Here is how I found the share of Ni replaced by Pt at which NiSi (Pnma) has a lattice parameter a of 5.563 Å, to within 0.020 Å. All runs were done with PBEsol in the unnamed code. Bear in mind that the calculations can be set up at 0, 25, 50, 75 and 100 % and at no other settings.

The first run, at 75 %, gave 5.435 Å. This was below the target, but with only one run I could not tell which direction to take, so I tried 50 % next and got 5.344 Å. Since the last step made things worse, I went to 100 % on the other side instead, where the result was 5.573 Å. Since this lies within the tolerance, the search was complete after three runs. Exactly 5.563 Å would lie at about 98.2 %, going by an interpolation between the runs.